# Finding the share of S replaced by Se that gives Cd4TeS3 (Amm2) a chosen lattice parameter c

At which share of S replaced by Se does the lattice parameter c of Cd4TeS3 (Amm2) equal 12.200 Å, within 0.020 Å? Calculations with PET-OMat-S in UPET 0.3.1 settle it. Only 0, 33.3, 66.7 and 100 % can be used. Other settings are not available for runs.

First run: at 66.7 %, the value is 12.486 Å. The value is above the target. One run does not show which way to go. So a second run is made at 33.3 %, giving 12.347 Å.

Right direction, too small a step. The search continues at 0 %. It gives 12.210 Å. The target is met. The search ends here, after three runs.